### Screening crystals of two elements by bulk modulus

Which of 14 crystals of two elements has a bulk modulus of 236.42 GPa, within 7.00 GPa? We calculate the bulk modulus with LDA in Quantum ESPRESSO, one candidate after another.

Earlier calculations give the volume per atom of each candidate, as the following table lists.

```
candidate    structure  volume per atom (Å³)
GaN           wurtzite                11.080
MgO          rock salt                 9.023
TaP             I4_1md                15.174
Cu2O             Pn-3m                12.086
LaTl         CsCl type                29.093
HgTe         rock salt                26.317
BaO2            I4/mmm                15.708
YAu2            I4/mmm                19.577
TaC          rock salt                10.749
BP            wurtzite                11.339
AlSb       zinc blende                28.460
HfH2            I4/mmm                 8.304
ZnTe       zinc blende                26.974
HfO2            rutile                12.121
```

The choice follows a trend from earlier results for crystals of two elements: where the volume per atom is larger, the bulk modulus is mostly lower.

For the first candidate, TaP, the calculation yields 228.10 GPa. We continue with HfO2, whose volume per atom is smaller at 12.121 Å³, because the last result is too low. This yields 239.67 GPa. This crystal is the one the search looks for, so it ends here.